We search for the biaxial strain in the (001) plane that brings the density of Ta2O5 (Cmmm) to 7.841 g/cm³ within 0.040 g/cm³, using PBE in VASP 6.6.1. The setup permits calculations at -3, -1.5, 0, +1.5 and +3 % and at no other settings.

Starting at +1.5 %, the result is 7.205 g/cm³. The current result is too low, and stretching a crystal usually lowers its density. The search therefore tries −1.5 % next and obtains 7.625 g/cm³. From the last two runs, a linear estimate gives about −3.0 %. The closest setting is −3 %, and it gives 7.849 g/cm³. This is close enough to 7.841 g/cm³ to meet the tolerance, so no further runs follow.